Screening crystals of four elements for a specified volume per atom

Task: search 9 crystals of four elements for a volume per atom of 14.90 Å³ within 0.70 Å³, running PBE in the unnamed plane-wave code for one candidate at a time.

The mean atomic mass of each candidate is already known:

```
candidate    structure  mean atomic mass (u)
Nb3Co2NiSi3       P3m1                 59.95
Co3NiPtSi5        P4mm                 57.10
SrLaPd4Ge4      P4/mmm                 94.27
La3Ga2TlPb3         P3                153.57
ZrSn2Pb3O9       P-3m1                 72.95
KHf2AlO6         Fm-3m                 51.91
Ta2V2C3N          Fmm2                 64.23
NaScBi2Sb2        Amm2                121.57
Al2P3H3O9       P6_3/m                 17.29
```

Use the trend found earlier for crystals of four elements: a higher mean atomic mass mostly means a larger volume per atom. The search begins with NaScBi2Sb2, giving 28.24 Å³. To bring the value down, we choose a lower mean atomic mass. KHf2AlO6 has 51.91 u and gives 14.05 Å³. A straight line through the last two results puts the target at a mean atomic mass of about 56.08 u. Of the crystals left, Co3NiPtSi5 comes nearest (57.10 u), and it gives 11.65 Å³. Against the rule of thumb, Co3NiPtSi5 lands further from the target. Clearly mean atomic mass alone does not decide, and we continue. To bring the value up, we choose a higher mean atomic mass. ZrSn2Pb3O9 has 72.95 u and gives 14.26 Å³. ZrSn2Pb3O9 meets the target with 14.26 Å³, after four runs.